Aim: find the biaxial strain in the (001) plane at which Ir (fcc) has a mean nearest-neighbour distance of 2.712 Å (tolerance 0.002 Å). Method: PBEsol, run in the unnamed plane-wave code. The available settings are -1.5, 0, +1.5 and +3 %. No runs are possible between or beyond them.

The first calculation, at -1.5 %, comes out at 2.668 Å.

The result is too low, and stretching a crystal usually moves its atoms apart. Moved to +1.5 % accordingly, which gives 2.712 Å. That meets the target of 2.712 Å within tolerance. No further runs needed.